Which of the 12 crystals of space group Pmmn has a transverse speed of sound within 0.1 km/s of 2.2 km/s? I calculated the candidates in turn with MACE-MPA-0, using MACE 0.3.16.

Listed here is the mean nearest-neighbour distance of each candidate, as obtained in earlier calculations.

| candidate | mean nearest-neighbour distance (Å) |
|---|---|
| FePd3 | 2.7225 |
| MgCdO2 | 2.1667 |
| Ni3Si2Ge | 2.3668 |
| HfNbN2 | 2.2313 |
| BaSrCuO3 | 2.1861 |
| NiPtGe | 2.3966 |
| Cs3AgGe4 | 3.0301 |
| ScBO3 | 1.4805 |
| MgCo2O4 | 1.9380 |
| Zr2HfN3 | 2.2670 |
| ZrNbC2 | 2.2752 |
| Pb2SeS | 3.0260 |

The choice of the next candidate is guided by earlier results for crystals of space group Pmmn, in which a larger mean nearest-neighbour distance mostly coincided with a lower transverse speed of sound. The calculation for HfNbN2, the first candidate, gives 3.9 km/s. Since the result is above the target, I chose a crystal with a larger mean nearest-neighbour distance, namely Pb2SeS (3.0260 Å), which gave 1.7 km/s. A linear estimate from the last two points places the target near a mean nearest-neighbour distance of 2.8454 Å. The closest remaining candidate is FePd3, at 2.7225 Å, which yielded 2.2 km/s. This is the crystal in question, and the search ends after three runs.